This search looks for the biaxial strain in the (001) plane that brings the volume per atom of LaS (rock salt) to 24.97 Å³ within 0.09 Å³. All runs use optB88-vdW in CP2K. The available settings were limited to -2, -1, 0, +1 and +2 %.

Starting at 0 %, the calculation gives 25.64 Å³. So far the result is too high, and because stretching a crystal usually gives it more volume, the search moves to -1 %. There the calculation gives 25.20 Å³. That step was in the right direction yet too small. Going further, to -2 %, gives 24.75 Å³. The search ends without a match. Settings -2 % and -1 % are neighbours and their results bracket 24.97 Å³, yet both fall outside the tolerance. Of the two, -2 % comes closest at 24.75 Å³. Linear interpolation puts the target at about -1.5 %.